The aim is to find, among 14 crystals that contain phosphorus, a crystal whose volume per atom is 21.9 Å³ to within 0.5 Å³. Candidates were calculated one after another using SevenNet-l3i5 in SevenNet. The following table gives the previously known mean atomic mass for every candidate.

```
candidate           mean atomic mass (u)
Ga6Sb3As2P (P31m)                   80.4
AlInAsP (Pmm2)                      61.9
Al6Sb3AsP2 (Cm)                     55.3
Ga4As3P (Cm)                        66.8
Ga7SbAs2P4 (Cm)                     63.1
Ti4PC (I-4m2)                       39.1
B5As4P (R3m)                        38.5
BeSiP2 (R3m)                        24.8
AgP2 (P2_1/c)                       56.6
AlGa3P4 (P3m1)                      45.0
AlGa2InSb2AsP (Cm)                  78.8
B2SbP (P3m1)                        43.6
Al2GaAsP2 (Imm2)                    43.4
Nb6AsP5 (Imm2)                      65.6
```

Within crystals that contain phosphorus, the mean atomic mass and the volume per atom have mostly risen together in earlier results, those with a higher mean atomic mass having a larger volume per atom. The next candidate is chosen accordingly.

Starting with BeSiP2, the result is 16.7 Å³. The next candidate is Al2GaAsP2, selected for its higher mean atomic mass of 43.4 u, since the previous value was too low. Its result is 21.6 Å³. The result falls within the tolerance, so this crystal is the one that was looked for, and the search ends after two runs.